**Which pressure brings YAl4BN6 (P3m1) to the wanted minimum direct gap**

To find the pressure at which the minimum direct gap of YAl4BN6 (P3m1) comes to 3.926 eV (within 0.010 eV), I did a series of HSE06@PBE calculations with GPAW. These calculations start from structures that had already been relaxed with PBE. The setup allows runs at 0, 3, 6 and 12 GPa, but not at any other setting.

The run at 0 GPa came first, with 3.840 eV. After the first result came back too low at an end of the range, the search could only go one way. 6 GPa was next in line and returned 3.992 eV. Going by a straight line through the last two points, about 3.4 GPa should hit the target. The nearest setting, 3 GPa, gave 3.921 eV. With that, the target of 3.926 eV is met within the tolerance, and the search is done.

I have put every run mentioned above into the table below, listed in the order they were carried out.

| pressure (GPa) | minimum direct gap (eV) |
|---|---|
| 0 | 3.840 |
| 6 | 3.992 |
| 3 | 3.921 |